Among 15 films with (100) faces, the search is for a crystal with an ionisation energy of 6.38 eV, allowing 0.10 eV. Each candidate's ionisation energy is computed in turn with PBE in GPAW 26.7.0.

The table below lists the candidates together with their band gap, as obtained in earlier calculations.

| candidate | crystal structure | film | band gap (eV) |
|---|---|---|---|
| KAlF4(100) | I-4m2 | 11.0 Å | 6.2 |
| ZrHfO4(100) | Cmmm | 10.4 Å | 2.6 |
| Al2SeS(100) | Pmn2_1 | 3.7 Å | 2.2 |
| Li3AgBrCl3(100) | I4mm | 5.2 Å | 3.2 |
| Ga2BAs3(100) | Imm2 | 5.7 Å | 0.2 |
| Zr3Hf2O10(100) | – | 9 Å, Hf at the surface | 3.1 |
| ScAlN2(100) | C2/m | 13.1 Å | 1.1 |
| ZrO2(100) | P4_2/nmc | 9.1 Å | 2.9 |
| CaPbO2(100) | Pmma | 9.8 Å | 1.3 |
| NaLiC2(100) | Imm2 | 8.1 Å | 3.6 |
| Mg6SiGeSn(100) | Imm2 | 9.2 Å | 0.4 |
| Sr4Bi2O(100) | I4/mmm | 10.1 Å | 0.2 |
| CaMgH4(100) | P2_1/m | 11.5 Å | 2.6 |
| Al2SbAs(100) | P-4m2 | 19.1 Å | 0.6 |
| Li3PSe2S2(100) | P-42_1m | 9.2 Å | 2.0 |

The choice of candidates is guided by a trend seen in earlier results for films with (100) faces, in which a larger band gap is mostly accompanied by a higher ionisation energy.

1. Calculated first, Al2SbAs(100) has an ionisation energy of 4.88 eV.
2. Since the value is too low, the next candidate should have a larger band gap. Al2SeS(100), with 2.2 eV, gives 5.35 eV.
3. Linear estimation gives a band gap of about 5.7 eV for the target. Among the candidates left, KAlF4(100) lies nearest at 6.2 eV, and its result is 8.82 eV.
4. A linear estimate from the last two results gives a band gap of about 3.4 eV. Li3AgBrCl3(100) is nearest among those left. Its band gap is 3.2 eV, and it gives 6.35 eV.

With this value close to 6.38 eV, the search has found its crystal after four runs.